Adjusting the pressure to reach a target minimum direct gap in AlIn2N3 (Cmc2_1)

Using PBEsol+D3(BJ) in SIESTA 5.4.2, I searched for the pressure at which the minimum direct gap of AlIn2N3 (Cmc2_1) equals 0.80 eV, within a tolerance of 0.02 eV. Runs are possible only at the following settings: 0, 5, 10 and 20 GPa.

At 0 GPa, the first calculation gave 0.67 eV. 5 GPa was tried next, because the first run, made at the end of the range of settings, gave a value that was too low and left candidates on one side only. It gave 0.79 eV. With this result the target is met within the tolerance, after two runs.